**Picking out a crystal of wanted band gap from crystals of space group P-6m2**

We search 10 crystals of space group P-6m2 for one with a band gap of 0.796 eV, within 0.100 eV, computing candidates one by one with HSE06 in VASP 6.6.1. All crystal structures used here come from an earlier relaxation with PBE. The candidates and their known mean atomic masses are as follows.

\begin{tabular}{lr}
\hline
candidate & mean atomic mass (u) \\
\hline
Sc2BeP2Te & 48.1 \\
Fe3GeS4O & 42.7 \\
MgGa2SiO6 & 28.8 \\
MgSc2SiO6 & 23.8 \\
Sc3AlN4 & 27.2 \\
Ba6GeTeN2 & 105.2 \\
Y2MgSe4 & 74.0 \\
ZrHfN2 & 74.4 \\
Sc2GaInO6 & 37.0 \\
SiGe & 50.4 \\
\hline
\end{tabular}

Earlier results for crystals of space group P-6m2 show that those with a higher mean atomic mass mostly have a smaller band gap. This guides the choice of candidates. For ZrHfN2, the first candidate, the result is 0.000 eV. Below target, so we choose a lower mean atomic mass. Sc2BeP2Te (48.1 u) gives 1.143 eV. A straight line through the last two results puts the target at a mean atomic mass of about 56.1 u. Of the candidates left, SiGe comes nearest with 50.4 u, and it gives 0.753 eV. With this result, the crystal that was looked for is found after three runs.